For Cd3Te2Se (P-3m1), we seek the pressure at which the density comes to 7.411 g/cm³ within 0.030 g/cm³, using PET-MAD-S 1.6 calculations in UPET 0.3.1. Calculations are available only at 0, 1.5, 3 and 4.5 GPa, so the answer must be chosen from these settings.

Starting at 0 GPa gives 7.037 g/cm³.

The value so far is too low. Since pressure raises the density, the next run uses 3 GPa, which gives 7.395 g/cm³.

This agrees with the target of 7.411 g/cm³ within the tolerance, so the search ends after two runs.